Which of 11 crystals that contain indium has a band gap of 1.397 eV, within 0.070 eV? The search answers this by calculating one candidate at a time with r2SCAN+D3(BJ)-ATM in the unnamed code. These calculations start from structures relaxed with r2SCAN.

For every candidate, the mean atomic mass is already known. It is given in the table below.

```
candidate   structure  mean atomic mass (u)
In4As2PN           Cm                 81.76
In4As2PN           P1                 81.76
AlGaIn2P4          Cm                 56.28
Al2In3As5         R3m                 77.30
GaInS3            R3c                 56.14
InAgS2           R-3m                 71.70
In5As3N2          R3m                 82.69
AlInCu2O4       P-3m1                 41.61
MgHfIn2O6       P-3m1                 52.84
Ga4In3Sb7         R3m                105.41
ScIn2Cu3O6       C2/m                 46.77
```

For crystals that contain indium, earlier results link mean atomic mass and band gap. A higher value of one mostly comes with a lower value of the other. The choice of candidates follows this.

1. The first candidate is Ga4In3Sb7. Its band gap comes out as 0.000 eV.
2. The value is below the target. The next candidate should have a lower mean atomic mass. InAgS2 has 71.70 u, and it gives 1.421 eV.

This value is close enough to the target. No further crystal is checked.